Target: a formation energy of -0.609 eV/atom, within 0.040 eV/atom, among 14 crystals that contain tungsten. Candidates were calculated one by one with PBE+D3(BJ) in GPAW.

The table gives the mean nearest-neighbour distance of each candidate, taken from earlier calculations.

```
candidate    structure  mean nearest-neighbour distance (Å)
VWS4              C2/m                                 2.36
HfTi2WS8         P-6m2                                 2.45
WMoTe4           P-6m2                                 2.71
TaW2MoS8         P-6m2                                 2.42
TaNbW2Se3S5         Pm                                 2.46
Nb2WSnSe4S4       Pmm2                                 2.52
NbWMoS6             P1                                 2.41
V2W2TeS7          P3m1                                 2.41
TiWMo2S8          P3m1                                 2.41
Ta2WMoO11          R3m                                 1.81
W3MoSe8           Pmm2                                 2.53
WPCl             P-6m2                                 2.50
WMoSe4           P-6m2                                 2.53
WMo3Se2S6         Pmm2                                 2.42
```

For crystals that contain tungsten, earlier results show that a larger mean nearest-neighbour distance mostly goes with a higher formation energy. The choice of candidate follows this.

1. The first candidate is Nb2WSnSe4S4, with a formation energy of -0.655 eV/atom.
2. That is too low, so next is a crystal with a larger mean nearest-neighbour distance: W3MoSe8, at 2.53 Å. It gives -0.594 eV/atom.

This is the crystal sought, so the search ends here.